# Screening crystals of two elements by minimum direct gap

For 11 crystals of two elements, HSE06 calculations in VASP determine the minimum direct gap one crystal at a time until one matches 2.67 eV within 0.10 eV. A prior relaxation with LDA provides the crystal structures for these calculations.

We already know the mean atomic mass of every candidate, as the following table shows.

| candidate | structure | mean atomic mass (u) |
|---|---|---|
| GeTe | rock salt | 100 |
| TiO2 | P4_2/mnm | 27 |
| GeS2 | P3_221 | 46 |
| Ag2Se | Pn-3m | 98 |
| WO3 | ReO3 type | 58 |
| Cu2O | Pn-3m | 48 |
| PtAs2 | C2/c | 115 |
| InAs | zinc blende | 95 |
| AlSb | wurtzite | 74 |
| SnO2 | P3_221 | 50 |
| SnC | wurtzite | 65 |

In earlier results, crystals of two elements whose mean atomic mass is higher mostly show a minimum direct gap that is smaller. The choice of candidates relies on this. We start with SnO2, whose minimum direct gap comes out as 3.13 eV. The result exceeds the target. We pick SnC, with a higher mean atomic mass of 65 u, and obtain 1.99 eV. A straight line through the last two results puts the target at a mean atomic mass of about 56 u. Among the remaining candidates, WO3 comes nearest (58 u), and it gives 2.59 eV. After three runs, WO3 reaches 2.59 eV, within the tolerance.